### Target volume per atom of CsPH2O4 (P2_1/m): determination of the strain along [001] under uniaxial stress

Calculations with r2SCAN in the unnamed plane-wave code determine the strain along [001] under uniaxial stress at which the volume per atom of CsPH2O4 (P2_1/m) comes to 14.34 Å³, within 0.01 Å³. Runs can be performed at -4.5, -3, -1.5 and 0 % and at no other setting.

The search begins at 0 %, giving 14.52 Å³. The current value is too high. It is known that stretching a crystal usually gives it more volume, so the search moves to -1.5 % and obtains 14.43 Å³. The last two runs, joined by a straight line, reach the target at about -3.0 %. The run at -3 %, the nearest setting, yields 14.34 Å³. This meets the target within the tolerance, and no further runs are needed.